Which of 10 crystals that contain silver has a mean nearest-neighbour distance of 2.62 Å, within 0.03 Å? We calculate the mean nearest-neighbour distance for one candidate at a time with r2SCAN+rVV10 in the unnamed plane-wave code.

The mean atomic mass is already known for each candidate:

```
candidate           mean atomic mass (u)
Mg2AlAgS4 (I-42m)                   39.0
In3Ni2Ag (Cmmm)                     95.0
MnAg2Sn (Heusler)                   97.3
In2NiCu7Ag2 (Pmm2)                  79.1
InAgAu2 (I-4m2)                    154.2
AgPN2 (I-42d)                       41.7
Ag2Au (Cmcm)                       137.6
AgPd (P4/nmm)                      107.1
InAgO2 (R-3m)                       63.7
LaAgO2 (R-3m)                       69.7
```

Earlier results for crystals that contain silver show that those with a higher mean atomic mass mostly have a larger mean nearest-neighbour distance. This guides the choice.

Candidate 1 is MnAg2Sn, with a result of 2.87 Å.

The result is above the target. Next is LaAgO2, whose mean atomic mass is lower, at 69.7 u. It gives 2.13 Å.

The last two results give a linear estimate: a mean atomic mass of about 88.0 u. Of the candidates left, In3Ni2Ag is closest, at 95.0 u. It gives 2.64 Å.

The search is complete. This is the crystal it was looking for.